We look for the strain along [110] under uniaxial stress at which SiO2 (rutile) has a density of 4.19 g/cm³. A deviation of up to 0.01 g/cm³ is accepted. Each run is an r2SCAN calculation with the unnamed plane-wave code. The list of possible settings is fixed: -1.2, 0, +1.2 and +2.4 %. Runs at other settings are not possible.

We start at 0 %. The result is 4.27 g/cm³. So far the result is too high. From physics, stretching a crystal usually lowers its density. The next setting is chosen on the side this points to. +1.2 % gives 4.23 g/cm³. Drawing a straight line through the last two results gives about +2.4 %. The next run is at +2.4 %, the nearest option. The result is 4.19 g/cm³. That is close enough to 4.19 g/cm³. We stop after three runs.

Here is the full list of runs. The order is the order in which they were made.

| strain (%) | density (g/cm³) |
|---|---|
| 0 | 4.27 |
| 1.2 | 4.23 |
| 2.4 | 4.19 |